**Finding the pressure that gives Ga2PN (P-4m2) a chosen density**

Task: find the pressure that brings the density of Ga2PN (P-4m2) to 5.01 g/cm³. The result may deviate by 0.02 g/cm³. We compute with PBE+D4 in CP2K 2026.2. The search is limited to the settings 0, 2, 4 and 8 GPa.

The first run is at 0 GPa. It gives 4.93 g/cm³.

The value so far is too low. We know that pressure raises the density. The next setting is therefore 2 GPa. It gives 5.01 g/cm³. This is close enough. The search is complete after two runs.